# Setting the lattice parameter b of TaNb3C4 (C2/m) through adjustment of the pressure

Using VASP 6.6.1 with r2SCAN, a series of runs is made to locate the pressure at which the lattice parameter b of TaNb3C4 (C2/m) matches 3.1611 Å to within 0.0007 Å. The available runs are restricted to 0, 1.5, 3 and 4.5 GPa.

At 0 GPa, the starting point, the result is 3.1661 Å. It is known that pressure usually shortens the lattice parameters. With the present value too high, the search therefore moves to 3 GPa, which returns 3.1559 Å. A straight line through the last two runs reaches the target at about 1.5 GPa. The nearest available setting is 1.5 GPa, which gives 3.1608 Å. The target is reached to within tolerance, and the search ends.